Search over biaxial strain in the (001) plane for the mean nearest-neighbour distance of ZrO2 (Pca2_1)

ZrO2 (Pca2_1): the biaxial strain in the (001) plane that gives a mean nearest-neighbour distance of 2.0629 Å within 0.0020 Å is sought. Each run uses PBEsol in VASP. The grid of settings is fixed at -3, -2, -1 and 0 %, so every run has to use one of these.

At -2 % the result is 2.0515 Å.
As stretching a crystal usually moves its atoms apart, a value that is too low calls for a step toward -1 %. That run gives 2.0600 Å.
Right direction, not far enough. Next run at 0 %: 2.0679 Å.
Result of the search: no setting fits. The neighbours -1 % and 0 % bracket 2.0629 Å, but both lie outside the tolerance. Closest is -1 % with 2.0600 Å. A straight line through both results crosses 2.0629 Å at roughly -0.6 %.